Finding a crystal among crystals of space group Fm-3m that has the wanted density

To find a density of 3.25 g/cm³ within 0.20 g/cm³ among 12 crystals of space group Fm-3m, we calculated the candidates one at a time with WC in GPAW. We already have the mean atomic mass for all candidates, as shown here:

| candidate | mean atomic mass (u) |
|---|---|
| Ba2ZrPbO6 | 66.91 |
| Cs2NaYBr6 | 85.71 |
| SnF3 | 43.93 |
| Rb2KBiF6 | 53.30 |
| GeF3 | 32.41 |
| GaCu7 | 64.32 |
| BaSrZr2O6 | 50.34 |
| Pd3Sn | 109.49 |
| SrGe2PbO6 | 53.61 |
| K2SnCl6 | 45.51 |
| PbF3 | 66.05 |
| Rb2PdBr6 | 84.09 |

Earlier results for crystals of space group Fm-3m show that those with a higher mean atomic mass mostly have a higher density. This helps decide which candidate to try next.

Starting with Cs2NaYBr6, we get 4.00 g/cm³.

The result is above the target, so the next candidate should have a lower mean atomic mass. Rb2PdBr6, with 84.09 u, comes out at 4.54 g/cm³.

Against the rule of thumb, Rb2PdBr6 moved the result away from the target. The mean atomic mass clearly isn't the whole story, so the search goes on. Since that is too high, we pick Ba2ZrPbO6, whose mean atomic mass is lower at 66.91 u. Its result is 7.38 g/cm³.

That went the wrong way: Ba2ZrPbO6 is further from the target, which shows that the mean atomic mass doesn't decide everything. We carry on. Since that is too high, we pick GeF3, whose mean atomic mass is lower at 32.41 u. Its result is 3.33 g/cm³.

That fits, so the search stops with this crystal.